Biaxial strain in its plane as a control on the film height of PtSnSe2S2 (single layer)

We sought the biaxial strain in its plane at which the film height of PtSnSe2S2 (single layer) reached 2.882 Å to within 0.006 Å, using PBE calculations in VASP 6.6.1. Only the settings -1.2, 0, +1.2 and +2.4 % were accessible to the calculations.

Starting at +2.4 %, we obtained 2.841 Å.

Because the first run, at an extreme setting, already gave a value that was too low, the search could only move in one direction. 0 % came next and gave 2.918 Å.

Following a straight line through the previous two runs to about +1.1 %, we ran at the nearest setting, +1.2 %, and obtained 2.880 Å.

The value was within the tolerance, which ended the search.